The aim is to find the pressure at which HfB2 (P6/mmm) has a lattice parameter c of 3.485 Å to within 0.002 Å, using PBE in VASP 6.6.1. Calculations can only be run at the following settings: 0, 2.5, 5, 7.5 and 10 GPa.

A first calculation at 2.5 GPa yields 3.472 Å.

At this stage the value is too low. Given that pressure usually shortens the lattice parameters, the next setting is 0 GPa, at 3.485 Å. Close enough to 3.485 Å, so the search is complete.